Among 13 crystals that contain lead, one is sought whose minimum direct gap is 1.12 eV within 0.10 eV. Calculations with PBEsol in VASP are run on one candidate after another. Earlier calculations give the mean nearest-neighbour distance for each candidate:

| candidate | structure | mean nearest-neighbour distance (Å) |
|---|---|---|
| MgHg2PbTe4 | R3m | 2.85 |
| CdPb3S4 | R-3m | 2.86 |
| Cs2SnPbCl6 | P4/mmm | 3.00 |
| CaTi2PbO6 | Imm2 | 2.03 |
| MgZrHfPbO6 | I-4 | 2.14 |
| Zr2Pb3O7 | I4/mmm | 2.19 |
| MgPbSe2 | P3m1 | 2.66 |
| ZrPbBi2O6 | I-42m | 2.24 |
| SrZrTiPbO6 | Pmm2 | 2.06 |
| ZnPbTe2 | R3m | 2.75 |
| BaTi2PbO6 | Imm2 | 2.03 |
| BaZr3Pb2O9 | Amm2 | 2.14 |
| SiPbC2 | R3m | 1.97 |

For crystals that contain lead, the mean nearest-neighbour distance and the minimum direct gap have mostly moved in opposite directions in earlier results. So we pick candidates with that in mind.

1. Candidate one is BaZr3Pb2O9, which gives 3.36 eV.
2. That is above the target. A crystal with a larger mean nearest-neighbour distance should help, so Cs2SnPbCl6 (3.00 Å) is next, giving 1.06 eV.

This is the crystal we were looking for, so the search stops here.